The task for InSbSe3 (single layer) is to find the share of Se replaced by Te that brings its band gap to 0.685 eV, within 0.020 eV, using PBEsol calculations in PySCF. Only 0, 33.3, 66.7, 83.3 and 100 % are available as settings for the runs.

Starting point 83.3 % yields 0.264 eV. This falls short of the target, but a single result does not fix the direction, so the second calculation is placed at 66.7 %. It comes out at 0.446 eV. Drawing a straight line through the two latest results puts the target at about 45 %, so 33.3 % is used as the nearest available setting. Result: 0.481 eV. Right direction, too short a step. Moving on to 0 % gives 0.675 eV. This meets the tolerance. Search finished.